**Search over strain along [111] under uniaxial stress for the Fermi velocity of InTe (rock salt)**

Calculations with r2SCAN in VASP were used to find the strain along [111] under uniaxial stress at which the Fermi velocity of InTe (rock salt) came to 9.42 ×10⁵ m/s, to within 0.01 ×10⁵ m/s. Runs were available for -2.4, -1.2, 0, +1.2 and +2.4 %, and only for these.

A first run was made at 0 %. It gave 9.47 ×10⁵ m/s. The first value exceeded the target, and a second run at -1.2 % was needed to find the direction. It gave 9.52 ×10⁵ m/s.

The straight line through the last two points crossed the target at about +1.2 %. At +1.2 %, the nearest setting, the result was 9.42 ×10⁵ m/s. This was within the tolerance, and the search ended after three runs.